## Dependence of the uniaxial stress of PbBi (C2/m) on strain along [100] under uniaxial stress

Target: a uniaxial stress of −0.05 GPa ± 0.01 GPa for PbBi (C2/m). Setting varied: strain along [100] under uniaxial stress. Method: PBE in the unnamed plane-wave code. Runs are available only at -1, -0.5, +0.5 and +1 %.

The first run, at +0.5 %, gives 0.06 GPa.

The current value is too high, and more stretching needs more tensile stress. This points to −1 % as the next setting. It gives −0.12 GPa.

A linear estimate from the last two runs puts the target near −0.42 %. The closest setting available is −0.5 %, and it yields −0.05 GPa.

This meets the target of −0.05 GPa within the allowed deviation. No further runs are needed.

For reference, the runs are listed below in the order performed.

```
strain (%)  uniaxial stress (GPa)
0.5                          0.06
−1                          −0.12
−0.5                        −0.05
```